Target: a density of 9.71 g/cm³ for WTeSe (P3m1), to within 0.03 g/cm³, by varying the biaxial strain in the (0001) plane. Calculations were done with PBE+rVV10L in VASP. Calculations can only be run at the following settings: -3.6, -2.4, -1.2 and 0 %.

We started at 0 %, which gives 9.36 g/cm³. At this stage the value is too low. Given that stretching a crystal usually lowers its density, the next setting is −2.4 %, at 9.72 g/cm³. That meets the tolerance, and the search finishes after two runs. An interpolation puts exactly 9.71 g/cm³ at about −2.33 %.